# Searching among crystals of space group P-3m1 that contain ruthenium for a target density

Among 12 crystals of space group P-3m1 that contain ruthenium, we look for a density of 14.828 g/cm³, allowing a tolerance of 0.300 g/cm³. The density is computed with PET-OMat-S in UPET, one candidate at a time.

As a guide, the known values of the mean atomic mass are listed below for each candidate.

```
candidate   mean atomic mass (u)
HfRuN2                        77
Co2Ru                         73
ZrRu2N3                       56
MnCo2RuSi2                    55
RuOs                         146
MnCo2RuPb2                   115
MnCo2RuSn2                    85
MnCo2RuGe2                    70
TiAl2Ru3                      68
RuMo                          99
RuRe                         144
IrRu3                        124
```

Earlier results for crystals of space group P-3m1 that contain ruthenium show a tendency for the density to be higher when the mean atomic mass is higher. This is used to guide the selection.

1. The first candidate is Co2Ru, with a density of 10.024 g/cm³.
2. Because this is too low, the search moves to IrRu3, a crystal with a higher mean atomic mass of 124 u. Its result is 14.729 g/cm³.

No further crystals need to be examined, since this one meets the target within the tolerance.